The aim was to find the biaxial strain in the (0001) plane at which the minimum direct gap of SiPbN2 (P3m1) reached 1.173 eV, within 0.006 eV. Each run was a PBE+rVV10L calculation in VASP 6.6.1. The crystal structures had been relaxed with PBE+D3(BJ) before these calculations. No runs were possible at settings other than -1, -0.5, 0, +0.5 and +1 %.

A first run was made at +1 %, giving 1.287 eV. Starting from an extreme setting gave a value that was too high. With every remaining setting on one side, 0 % was tried next, and the result was 1.234 eV.

A straight line through the last two runs reached the target at about -1.15 %. The nearest available setting was -1 %, which gave 1.170 eV. The result matched the target of 1.173 eV within the tolerance, and no further runs were made.